The aim is a Poisson's ratio of 0.3400 for MgZnSeS (P3m1), within 0.0020, by changing the share of Zn replaced by Cd. Each setting was calculated with SevenNet-0, using SevenNet 0.13.0. One thing to be aware of is that the setting cannot be varied freely. Runs are possible at 0, 33.3, 66.7 and 100 % and at no other values.

A first run at 33.3 % gives 0.3327. The value is too low, but a single run cannot show which way the setting should change. A second run at 66.7 % gives 0.3393. This is close enough to the target of 0.3400, and the search ends after two runs.